Locating a target formation energy among crystals that contain lead

To identify which of 10 crystals that contain lead reaches a formation energy of -1.752 eV/atom, within 0.090 eV/atom, the candidates are calculated in turn with MACE-MPA-0 in MACE.

Earlier calculations give the following values of the mean nearest-neighbour distance for the candidates.

```
candidate           mean nearest-neighbour distance (Å)
CdPbSeS (R3m)                                     2.862
K2TiPbO4 (I-4m2)                                  2.259
TiSnPb2O6 (Imm2)                                  2.060
Ti2SnPbO6 (Fm-3m)                                 2.143
Ag2Pb (P6/mmm)                                    2.971
MgPbSe2 (R-3m)                                    2.879
ZnPb3 (Fm-3m)                                     3.348
GePb4 (R-3m)                                      2.857
AgPb3 (Cu3Au type)                                3.421
Si2GePbN4O2 (P1)                                  1.745
```

Earlier results for crystals that contain lead show that a larger mean nearest-neighbour distance mostly goes with a higher formation energy. This is used to guide the choice.

A formation energy of 0.136 eV/atom is obtained for the first candidate, ZnPb3. The result exceeds the target, and a candidate with a smaller mean nearest-neighbour distance is therefore chosen, namely Ti2SnPbO6 (2.143 Å). It yields -2.387 eV/atom. From a linear estimate through the last two results, the target corresponds to a mean nearest-neighbour distance of about 2.446 Å. The closest remaining candidate is K2TiPbO4, with 2.259 Å, which yields -1.764 eV/atom. The target is met by this crystal, so no further candidates are examined.